Among 10 crystals that contain lithium, we look for one whose minimum direct gap is 3.353 eV, allowing 0.100 eV. Each candidate's minimum direct gap is calculated in turn using PW91 in VASP. Before these calculations, the structures were relaxed with PBEsol, which is not the method used for the values themselves. For each candidate, the mean atomic mass is known in advance, as the following table shows.

```json
[
  {"candidate": "LiC", "structure": "Immm", "mean atomic mass (u)": 9},
  {"candidate": "Na2Li3F5", "structure": "I4/mmm", "mean atomic mass (u)": 16},
  {"candidate": "LiTaS3", "structure": "Amm2", "mean atomic mass (u)": 57},
  {"candidate": "LiHS", "structure": "Ama2", "mean atomic mass (u)": 13},
  {"candidate": "Cs2LiInCl6", "structure": "P4/mmm", "mean atomic mass (u)": 60},
  {"candidate": "LiTaO3", "structure": "R3c", "mean atomic mass (u)": 47},
  {"candidate": "LiInTl2Cl6", "structure": "P4/mmm", "mean atomic mass (u)": 74},
  {"candidate": "LiAlBr4", "structure": "Cmmm", "mean atomic mass (u)": 59},
  {"candidate": "LiTaO3", "structure": "Cmcm", "mean atomic mass (u)": 47},
  {"candidate": "KLiBi2O6", "structure": "R3", "mean atomic mass (u)": 56}
]
```

For crystals that contain lithium, earlier results indicate that the mean atomic mass and the minimum direct gap mostly move in opposite directions, with a higher mean atomic mass going with a smaller minimum direct gap. We let this guide the search.

For the first candidate, LiC, the calculation gives 3.501 eV. Since the result is above the target, we turn to a crystal with a higher mean atomic mass, namely LiHS (13 u). It gives 3.388 eV. We have therefore found the crystal in question and can stop here.